Which of 11 crystals that contain tantalum has a band gap of 2.065 eV, within 0.100 eV, is determined by calculating the band gap for one candidate at a time with vdW-DF-C09 in SIESTA. The calculations were performed on structures relaxed in advance with PBEsol.

The mean atomic mass is already known for each candidate and is listed below.

```
candidate           mean atomic mass (u)
TaAlGe2O6 (Fm-3m)                  44.92
Ba3SrTaNbO9 (P3m1)                 61.16
TaNbO5 (Cm)                        50.55
Ta2N (P-31m)                      125.30
YTaGe2O6 (Fm-3m)                   51.11
KNaTa2O6 (Amm2)                    52.00
Li4TaAlO6 (Amm2)                   27.64
TiTaNbVSe8 (P-1)                   83.70
TaAl2Co (I-4m2)                    73.46
TaWMo2N4 (P3m1)                    76.59
Ta2MnFe (P4/mmm)                  118.17
```

A trend is known from earlier results for crystals that contain tantalum: a higher mean atomic mass mostly goes with a smaller band gap. It is applied here to guide the choice.

The band gap of Ta2N, taken first, comes out as 0.000 eV. A lower mean atomic mass is sought because the last value is too low. The candidate TaWMo2N4 (76.59 u) is taken and gives 0.000 eV. With the result too low, Li4TaAlO6 is calculated next, as its mean atomic mass of 27.64 u is lower. The value obtained is 3.107 eV. A straight line through the last two results puts the target at a mean atomic mass of about 44.06 u. Of the remaining candidates, TaAlGe2O6 comes nearest (44.92 u) and gives 1.972 eV. This crystal is therefore the one sought, and the search ends after four runs.